Finding the strain along [001] under uniaxial stress that sets the mean nearest-neighbour distance of Ti2Al9W (P4/mmm)

This search finds the strain along [001] under uniaxial stress for which the mean nearest-neighbour distance of Ti2Al9W (P4/mmm) equals 2.744 Å within 0.001 Å. Calculations: PBEsol, VASP. We can only run the calculations at -2.4, -1.6, -0.8 and 0 %.

Starting at 0 % yields 2.757 Å. Because stretching a crystal usually moves its atoms apart, a result that is too high calls for a move toward -0.8 %. That run gives 2.751 Å. A straight line through the last two points gives about -1.73 %. The nearest available setting is -1.6 %. It yields 2.744 Å. This is within the tolerance, so the search ends.

Below is the full list of runs, in the order they were made.

```json
[
  {"strain (%)": 0, "mean nearest-neighbour distance (Å)": 2.757},
  {"strain (%)": -0.8, "mean nearest-neighbour distance (Å)": 2.751},
  {"strain (%)": -1.6, "mean nearest-neighbour distance (Å)": 2.744}
]
```